**Screening films that contain oxygen for a target electron affinity**

Which of 10 films that contain oxygen has an electron affinity of 5.032 eV, within 0.100 eV? We calculate the electron affinity for one candidate at a time with LDA in VASP 6.6.1. Structure relaxation was done with PBE prior to the calculations listed here.

Earlier calculations provide the band gap for all candidates, as listed here.

```
candidate	crystal structure	film	band gap (eV)
MgGeO3(001)	C2/m	17.8 Å	2.350
KCaCO3F(11-20)	P-6m2	5.2 Å	3.897
CO2(100)	P4_12_12	4.1 Å	4.656
AlGaO3(100)	C2/m	17.9 Å	2.999
MgSn2O3(010)	P2_1/m	8.0 Å	1.397
InCuO2(11-20)	P6_3/mmc	8.4 Å	0.207
NaYO2(11-20)	R-3m	3.4 Å	2.668
WPbO4(001)	I4_1/a	12.3 Å	3.227
TiWO5(100)	Pmn2_1	9.5 Å	1.033
NaAuO2(100)	C2/m	6.0 Å	0.985
```

For films that contain oxygen, earlier results link the two properties. Those with a larger band gap mostly have a smaller electron affinity. The next candidate is chosen on this basis.

1. Candidate 1 is AlGaO3(100), with a result of 4.433 eV.
2. Too low. We pick a candidate with a smaller band gap, MgGeO3(001) (2.350 eV). The result is 4.986 eV.

The search is complete. This is the crystal it was looking for.